Finding the biaxial strain in the (0001) plane that gives Ga3InB4O12 (R32) a chosen density

This page records a search for the biaxial strain in the (0001) plane at which the density of Ga3InB4O12 (R32) comes to 4.949 g/cm³, with a tolerance of 0.010 g/cm³. All runs use MACE-MPA-0+D3(BJ) in MACE. Any answer must be taken from the settings that can actually be run, which are -2.4, -1.6, -0.8 and 0 %.

The first run, at −2.4 %, gives 4.976 g/cm³. The value so far is too high. Since stretching a crystal usually lowers its density, the next run moves to −1.6 %, which gives 4.928 g/cm³. None of the available settings is within the tolerance. The target, 4.949 g/cm³, falls between the results for −2.4 % and −1.6 %, and these two are neighbours. Of the two, −1.6 % is closer, with 4.928 g/cm³. Drawing a straight line between the two results gives about −1.95 % for the target.